**Screening crystals that contain tellurium for a target maximum zone-centre phonon frequency without LO shift**

Which of 9 crystals that contain tellurium has a maximum zone-centre phonon frequency without LO shift of 895.38 cm⁻¹, within 9.00 cm⁻¹? The candidates are calculated one by one with MACE-MPA-0 in MACE. Earlier calculations provide the bulk modulus for each candidate, as given in the following table.

```
candidate,bulk modulus (GPa)
MoTe2O9 (P-3m1),159
Ta3SnTe6 (P6_3/mcm),34
GaIn2Te3 (Immm),40
Zn6Te5S (P31m),47
CaTiTeO2 (P4/mmm),78
Ge4Te3Se (P4/mmm),52
Li3TlTe3 (Pm-3m),29
KLuTe2 (R-3m),28
DyTlTeSe (R3m),32
```

The choice is guided by earlier results for crystals that contain tellurium, in which those with a higher bulk modulus mostly also have a higher maximum zone-centre phonon frequency without LO shift.

Starting with Ge4Te3Se, the calculation gives a maximum zone-centre phonon frequency without LO shift of 155.62 cm⁻¹. This is too low, so a crystal with a higher bulk modulus is taken next: MoTe2O9, whose bulk modulus is 159 GPa. It gives 890.45 cm⁻¹. This crystal is therefore the one sought, and the search ends.